We want to find the share of In replaced by Al at which Ga3InN4 (Cm) has a lattice parameter a of 11.916 Å, give or take 0.020 Å. To get there, we run PBEsol in VASP 6.6.1. The runs are limited to 0, 33.3, 66.7 and 100 %, with nothing in between.

Our first run is at 0 %, and it comes out at 12.058 Å. Too high on the first try, and that was at the end of the range, so there is nothing further in that direction. We go to 33.3 %, which comes out at 11.919 Å. This result meets the target within the tolerance, and with two runs made, we're finished.